I ask at which pressure the band gap of BaO2 (Pnma) reaches 3.760 eV, within 0.006 eV, and answer this with RPBE calculations in VASP 6.6.1. The geometries come from an earlier relaxation with r2SCAN, not from the method used for the properties. I could only run calculations at 0, 1.5, 3 and 4.5 GPa, so the answer is restricted to these settings.

My first run, at 4.5 GPa, gives 3.808 eV. I began at an extreme of the setting range and obtained a value above the target. That left settings on one side only, and I continued with 1.5 GPa, which yielded 3.720 eV.

A linear estimate from the last two points gives about 2.9 GPa. I therefore run at 3 GPa, the nearest available setting, and get 3.763 eV. This is close enough to 3.760 eV to meet the tolerance, and I stopped there.